### Candidates among crystals of space group R3m for a chosen mean nearest-neighbour distance

The aim is to find which of 10 crystals of space group R3m has a mean nearest-neighbour distance of 1.9810 Å, to within 0.0200 Å. The mean nearest-neighbour distance is calculated for one candidate at a time with PBEsol in Quantum ESPRESSO.

The candidates are listed below with their mean atomic mass, which is already known.

```
candidate	mean atomic mass (u)
In2CS	68.43
ZnHgTeSe	118.14
MgZnS2	38.45
MnHgSeS	91.64
AlHgAsSe	95.37
Zr2Hf3C4N	78.00
MgZn6O7	37.76
Ba2AuN	121.41
InBSb2	92.29
KTiPBr	49.46
```

Among crystals of space group R3m, a higher mean atomic mass has mostly gone with a larger mean nearest-neighbour distance in earlier results. The search uses this to pick the next candidate. Starting with KTiPBr, the result is 2.7049 Å. The value is above the target. The next candidate has a lower mean atomic mass: MgZn6O7, at 37.76 u, which gives 1.9694 Å. This crystal is therefore the one that was looked for, and no further candidates need checking.